Finding a crystal with a set electron affinity among single layers

Among 13 single layers, we look for one with an electron affinity of 2.728 eV, to within 0.090 eV. Calculations use r2SCAN in VASP 6.6.1, one candidate per run. The candidates and their band gap, as found in earlier calculations, are these:

| candidate | band gap (eV) |
|---|---|
| Mg2Br3Cl | 4.295 |
| ZrNCl | 2.204 |
| Pt3Te4S2 | 0.585 |
| ZrHfPtS6 | 1.688 |
| Sc4Te3Se3 | 0.811 |
| InF | 2.128 |
| SnAsSe | 2.046 |
| Mg2ZnCl6 | 5.591 |
| Sb2Se3 | 1.009 |
| Zr3Se2S4 | 1.304 |
| HfSnO3 | 3.962 |
| PtTe2 | 0.845 |
| PtSnTe4 | 0.218 |

For single layers, earlier results show that the electron affinity is mostly smaller where the band gap is larger. We let this guide the search.

We start with ZrHfPtS6. Its electron affinity comes out as 4.981 eV. The last value is too high. A larger band gap points to Mg2ZnCl6, at 5.591 eV, which gives 2.705 eV. The value is within the tolerance, so the search ends with this crystal after two runs.